This section describes a search for the biaxial strain in the (001) plane that brings the density of NbP (I4_1md) to 6.569 g/cm³, within a tolerance of 0.005 g/cm³. All runs used PBEsol in the unnamed code. Only the settings -0.5, 0, +0.5 and +1 % are accessible in these calculations.

Starting at 0 %, we obtain 6.610 g/cm³.

At this point the value is too high. It is known that stretching a crystal usually lowers its density. Following this, we chose +1 %, which gives 6.534 g/cm³.

Fitting a straight line to the last two points gives an estimate of about +0.54 %. The next run is at the nearest available setting, +0.5 %, and gives 6.571 g/cm³.

That result lies within the tolerance, so the search stops after three runs.